# Selection of a crystal with a chosen band gap from crystals that contain gold

The goal is a crystal with a band gap of 2.9 eV, within 0.1 eV, from among 10 crystals that contain gold. Each candidate is computed separately using HSE06 in the unnamed code. Relaxation of the structures was done separately, with PBEsol, before the present calculations. Listed below is the mean atomic mass, already available, for each candidate.

| candidate | structure | mean atomic mass (u) |
|---|---|---|
| YAuSO | R3m | 83.5 |
| Sc2AgAuO4 | P-6m2 | 57.3 |
| AgAuO | Cmme | 106.9 |
| Nb2Au3 | I4/mmm | 155.3 |
| VAu4 | C2/m | 167.8 |
| Li2AuCl3 | P-3m1 | 52.9 |
| CuAu3 | Cu3Au type | 163.6 |
| Cs2CuAuO2 | C2/m | 93.1 |
| LaAu2Ge2 | I4/mmm | 135.6 |
| Li12Au4SO11 | Amm2 | 38.5 |

Earlier results for crystals that contain gold show that those with a higher mean atomic mass mostly have a smaller band gap. This guides the choice.

1. The calculation for Nb2Au3, the first candidate, yields 0.0 eV.
2. This is too low, so a crystal with a lower mean atomic mass is next: Li2AuCl3, with 52.9 u. It gives 2.9 eV.

The search is complete. This crystal is the one that was looked for.